Which of 13 crystals that contain indium has a formation energy of -0.845 eV/atom, within 0.080 eV/atom? The formation energy is calculated for one candidate at a time with PBEsol in VASP 6.6.1. The volume per atom of each candidate is known from previous calculations:

| candidate | structure | volume per atom (Å³) |
|---|---|---|
| InCuAg | Imm2 | 16.464 |
| In2Ag2Bi | Cm | 22.486 |
| Al2In5SbAs6 | Imm2 | 27.431 |
| Sr2InPO6 | P4/mmm | 12.177 |
| In5SbAs2P2 | I-4m2 | 28.257 |
| YSc3In4N8 | P3m1 | 15.152 |
| Ga2InAs3 | Imm2 | 24.411 |
| Li3GaIn2O6 | C2/m | 10.262 |
| GaInSe2 | P4/mmm | 22.458 |
| In3PN2 | P3m1 | 18.368 |
| In2AsP | R3m | 26.792 |
| In2B3N5 | C2 | 9.290 |
| In2O3 | Pnma | 11.870 |

The choice follows a trend seen in earlier results for crystals that contain indium: where the volume per atom is larger, the formation energy is mostly higher.

Run 1 is GaInSe2. Its formation energy is -0.398 eV/atom. This is too high, so the next candidate has a smaller volume per atom: In3PN2, with 18.368 Å³. It gives 0.045 eV/atom. With In3PN2, the result went the wrong way, so the volume per atom is not all that counts. The search goes on from here. To bring the value down, Li3GaIn2O6 is taken next, with a smaller volume per atom of 10.262 Å³. It gives -1.877 eV/atom. Linear estimate: volume per atom about 14.614 Å³. Nearest remaining candidate: YSc3In4N8, at 15.152 Å³. Result: -0.875 eV/atom. This is the crystal sought, and the search ends.